The task is to find, among 13 crystals that contain germanium, a crystal whose band gap is 4.49 eV, with a tolerance of 0.20 eV. Each candidate is calculated in turn using PBE in VASP 6.6.1. The crystal structures had been relaxed beforehand with another method, r2SCAN.

The mean atomic mass of each candidate is known already. The values are these:

| candidate | structure | mean atomic mass (u) |
|---|---|---|
| Li4Cd2GeSnS8 | Pm | 43.8 |
| HfSiGeSnO8 | I-4 | 43.8 |
| Si2Ge3Sn | I-4m2 | 65.5 |
| SiGeO4 | P2_1 | 27.5 |
| Si3GeO8 | C2 | 23.7 |
| Cd3GeS4 | R3m | 67.3 |
| Pd6Pt2SiGe7 | Cm | 97.8 |
| Hf3Ge2 | P4/mbm | 136.1 |
| Si3Ge4Sn3C2 | Pmm2 | 62.9 |
| Ge5Sn3 | Pm | 89.9 |
| Si7Ge3Sn4 | R3m | 63.5 |
| Sc2GeTe2Se2 | I-4m2 | 82.2 |
| Si4GeC | C222_1 | 32.8 |

Since earlier results for crystals that contain germanium show the band gap mostly to be smaller when the mean atomic mass is higher, the candidates are chosen with this in mind. First, Si4GeC is calculated, giving 0.35 eV. The result is below the target. We therefore move to a lower mean atomic mass and take Si3GeO8 (23.7 u), which gives 4.91 eV. Assuming a straight line through the last two results gives an estimated mean atomic mass of 24.5 u. Of the candidates still open, SiGeO4, with 27.5 u, is closest. It gives 4.54 eV. This crystal meets the requirement, and the search is complete.